# Finding the pressure at which GaInO3 (R-3) reaches a chosen lattice parameter c

For GaInO3 (R-3), we look for the pressure that brings the lattice parameter c to 13.8514 Å, allowing a tolerance of 0.0200 Å. Each run is a calculation with PET-OMAD-S in UPET. We should keep in mind that runs can only be made at the following settings: 0, 4, 8 and 16 GPa.

We begin at 0 GPa and obtain 14.1061 Å. The value so far is too high. Since pressure usually shortens the lattice parameters, the next setting should lie on the side this indicates, and so we take 8 GPa, which gives 13.8638 Å. This result is within the tolerance, so the search is finished.